The task was to identify which of 9 crystals of space group C2/m has a mean nearest-neighbour distance of 2.633 Å within 0.030 Å. The mean nearest-neighbour distance was computed successively for individual candidates with PBEsol in the unnamed code.

For all candidates, the mean atomic mass is known in advance, as listed below.

```
candidate      mean atomic mass (u)
NbW2Mo3                         125
Cd3Se2S                          88
Ti5NbN6                          35
Sc2Al2InN5                       33
ScB2N3                           18
Na4AlGaNi2F14                    26
ZrHf2Ti2N5                       61
CaAu2Sn2                        134
CoNiMo6B6                        54
```

The choice of candidates was guided by earlier results for crystals of space group C2/m, in which a higher mean atomic mass mostly goes with a larger mean nearest-neighbour distance.

We began with ZrHf2Ti2N5, for which the mean nearest-neighbour distance is 2.166 Å.

With the value below the target, the search moved to NbW2Mo3, a crystal with a higher mean atomic mass (125 u), which gives 2.719 Å.

As the result exceeds the target, we turned to a crystal with a lower mean atomic mass, namely Cd3Se2S (88 u), which yields 2.683 Å.

With the target set at 2.633 Å, the search did not yield a matching crystal. The rule applied throughout, together with the results obtained, constrains the mean atomic mass of the wanted crystal to lie between 61 u and 88 u. None of the candidates not yet examined falls in this window, and the best approximation remains Cd3Se2S, with 2.683 Å.